The biaxial strain in the (111) plane is sought at which the maximum zone-centre phonon frequency without LO shift of Cd4Te3Se (P-43m) comes to 167 cm⁻¹, within 1 cm⁻¹. The maximum zone-centre phonon frequency without LO shift is calculated with PET-OMAD-S in UPET 0.3.1. Runs can be made only at -3, -1.5, 0, +1.5 and +3 %.

Starting at +3 %: 158 cm⁻¹.

The starting setting was at one end of the range, and it fell short. Hence only settings on the opposite side are left, and +1.5 % is tried next, giving 160 cm⁻¹.

By a straight line through the last two points, the target lies at about −3.8 %. Next run at −3 %, the nearest possible setting, gives 179 cm⁻¹.

A straight line through the last two runs reaches the target at about −0.2 %. The nearest available setting is 0 %, which gives 165 cm⁻¹.

Since the target falls between the results at −3 % and 0 %, the next run is at −1.5 %, which lies between them. Result: 171 cm⁻¹.

Search ended without a match. Adjacent settings −1.5 % and 0 % bracket 167 cm⁻¹, yet neither is within the tolerance. The nearer result is that of 0 %, 165 cm⁻¹. By linear interpolation, the target would be reached at about −0.5 %.

The runs, in order of execution:

| strain (%) | max. phonon at Γ, no LO shift (cm⁻¹) |
|---|---|
| 3 | 158 |
| 1.5 | 160 |
| −3 | 179 |
| 0 | 165 |
| −1.5 | 171 |